# Search over pressure for a target lattice parameter c in InCd2Ag4Pd (R-3m)

To find the pressure at which the lattice parameter c of InCd2Ag4Pd (R-3m) comes to 22.96 Å within 0.03 Å, we ran PBE calculations in VASP. Only the settings 0, 1.5, 3, 4.5 and 6 GPa were available for the runs.

The first run, at 0 GPa, gave 23.48 Å.

Because pressure usually shortens the lattice parameters and the last result was too high, the next setting followed directly: 3 GPa. Its run gave 23.19 Å.

Drawing a straight line through the last two results put the target near 5.4 GPa. The closest setting we could use was 6 GPa. It gave 22.95 Å.

This was within the tolerance, so the search ended after three runs.

All runs described above are listed below in the order in which they were made.

```
pressure (GPa)  c (Å)
0               23.48
3               23.19
6               22.95
```